The volume per atom of TiCd (P4/nmm) is to be brought to 18.54 Å³, within 0.02 Å³, by adjusting the biaxial strain in the (001) plane. All runs use PBEsol in VASP. The runs were restricted to 0, +1, +2 and +3 %, and no other settings can be evaluated.

A first calculation is made at +3 %, with the result 18.60 Å³. At this stage the result is too high. It is known that stretching a crystal usually gives it more volume. The search therefore moves to +2 %, where the value is 18.49 Å³. Although the target of 18.54 Å³ lies between the results for the neighbouring settings +2 % and +3 %, neither is within the tolerance. The closest result belongs to +2 %, namely 18.49 Å³. By linear interpolation, the target would be reached at approximately +2.5 %.